At which biaxial strain in the (0001) plane does the mean nearest-neighbour distance of Sb2Te2Se (R-3m) reach 3.0002 Å, within 0.0010 Å? Calculations with PBE+D3(BJ) in VASP 6.6.1 are used to answer this question. Calculations are available only at the following settings: 0, +0.75, +1.5 and +2.25 %.

Starting at 0 % gives a value of 2.9869 Å. It is well established that stretching a crystal usually moves its atoms apart. As the current result was too low, the setting +0.75 % was the sensible next choice, and it returned 2.9938 Å. Drawing a straight line through the last two points places the target near +1.45 %. The run is made at +1.5 %, the nearest possible setting, and returns 3.0008 Å. That is close enough to the target of 3.0002 Å, so the search stops after three runs.